For Na4Br3Cl (Pm-3m), the pressure giving a minimum direct gap of 4.215 eV within 0.010 eV is sought through LDA calculations in FLEUR MaX-R8.1. The structures used here come from relaxations with PBEsol. Runs are available at 0, 0.5, 1, 1.5 and 2 GPa and at no intermediate values.

Starting from 0 GPa, the result is 4.027 eV. Here the first setting, taken from one end of the range, gave too low a result. Consequently, the search moves to 0.5 GPa, which gives 4.093 eV. Following a straight line through the latest pair of runs points to roughly 1.42 GPa. The calculation at 1.5 GPa returns 4.216 eV. This lies within the tolerance of the target, so the search ends after three runs.